Crystals that contain nickel: locating a crystal with a prescribed transverse speed of sound

We searched 9 crystals that contain nickel for a crystal whose transverse speed of sound equals 2.334 km/s to within 0.040 km/s, calculating one candidate at a time with PET-OMat-S in UPET. Earlier calculations had given the volume per atom of every candidate. These values are collected in the following table.

| candidate | volume per atom (Å³) |
|---|---|
| Co10NiIr (P3m1) | 11.290 |
| MnCoNi5Pt (Immm) | 11.766 |
| NiCuSnBi (P3m1) | 19.484 |
| Ni3Cu (Cu3Au type) | 10.966 |
| KNiO2 (I-42d) | 15.300 |
| AlNiPt (I4mm) | 13.214 |
| FeNi3PdPt3 (P-4m2) | 13.424 |
| Ti2Ni (antifluorite) | 16.640 |
| Ni3Pd3SiGe2 (Pm) | 13.560 |

Earlier results for crystals that contain nickel showed that those with a larger volume per atom mostly had a lower transverse speed of sound. This guided the choice of candidates.

The initial candidate, Ti2Ni, gave a transverse speed of sound of 1.429 km/s.

Since the value fell short of the target, the next candidate had a smaller volume per atom. This was MnCoNi5Pt (11.766 Å³), which gave 2.881 km/s.

The straight line through the previous two results reached the target at a volume per atom of about 13.602 Å³. Among those left, Ni3Pd3SiGe2 was nearest, at 13.560 Å³, and its result was 2.240 km/s.

From the last two results, a straight line indicated a volume per atom of about 13.297 Å³. Of the crystals not yet calculated, AlNiPt (13.214 Å³) was closest and gave 2.312 km/s.

This matched the target of 2.334 km/s within the tolerance, so this crystal was the one being looked for.